## Finding the biaxial strain in the (001) plane that gives K4SnS4 (P-43m) a target band gap

The task is to find the biaxial strain in the (001) plane that puts the band gap of K4SnS4 (P-43m) at 3.49 eV, with a tolerance of 0.01 eV. We calculate with PBE0@PBE, using GPAW. The geometries come from an earlier relaxation with PBE, not from the method used for the values. The available settings are -1.5, -0.75, 0, +0.75 and +1.5 %. There are no runs at any other setting.

Starting point: 0 %, which gives 3.53 eV. +1.5 % next, since the result is too high and a single run shows no direction. It gives 3.49 eV. Inside the tolerance. The search finishes after two runs.